### Finding a crystal with a set density of states near the Fermi level among crystals of space group Cm that contain oxygen

I search 11 crystals of space group Cm that contain oxygen for a density of states near the Fermi level of 0.35 states/eV per atom ± 0.02 states/eV per atom, calculating one candidate after another with PBE in VASP 6.6.1. For guidance, here is the mean atomic mass of each candidate, known beforehand.

| candidate | mean atomic mass (u) |
|---|---|
| MnFeSb2O6 | 45 |
| FeRuBi2O6 | 67 |
| MgCuO2 | 30 |
| MnSnBi2O6 | 69 |
| Mg2CuGeO4 | 31 |
| ZnCuO2 | 40 |
| Y3TiO6 | 41 |
| Zn2CdNiO4 | 46 |
| Ti2BiSbO6 | 52 |
| MnZnCd2O4 | 51 |
| NiSnBi2O6 | 69 |

For crystals of space group Cm that contain oxygen, earlier results show mean atomic mass and density of states near the Fermi level mostly moving in opposite directions: a higher mean atomic mass usually means a lower density of states near the Fermi level. I pick candidates accordingly.

I start with Ti2BiSbO6, which gives 0.32 states/eV per atom. That is too low, so I turn to a crystal with a lower mean atomic mass: MnZnCd2O4, at 51 u. It gives 0.12 states/eV per atom. Against the rule of thumb, MnZnCd2O4 moved the value away from the target. The mean atomic mass does not decide everything. Since the value falls short, I move to a lower mean atomic mass and choose ZnCuO2 (40 u). The result is 0.76 states/eV per atom. The linear estimate from the last two runs is a mean atomic mass near 47 u. The closest remaining candidate is Zn2CdNiO4, at 46 u. It gives 0.30 states/eV per atom. A linear estimate places the target at about 45 u in mean atomic mass. Among the remaining crystals, MnFeSb2O6 (45 u) is nearest. Its result is 0.35 states/eV per atom. This crystal meets the target, which ends the search after five runs.